The aim is to find the share of Mg replaced by Zn at which the density of Mg2Si (antifluorite) comes to 2.164 g/cm³, within 0.200 g/cm³. Calculations with r2SCAN+D4 in VASP are used for this. The runs are restricted to the settings 0, 25, 50, 87.5 and 100 %. Intermediate values cannot be computed.

At 100 %, the first calculation yields 5.363 g/cm³. Since the first run was made at an extreme setting and returned a value that was too high, the search can continue in one direction only. The next run used 50 % and gave 3.564 g/cm³. A linear estimate through the two latest runs gives about 11 %. The run at the nearest setting, 0 %, yields 2.030 g/cm³. Since this is within the tolerance, the search is closed, having taken three runs in total.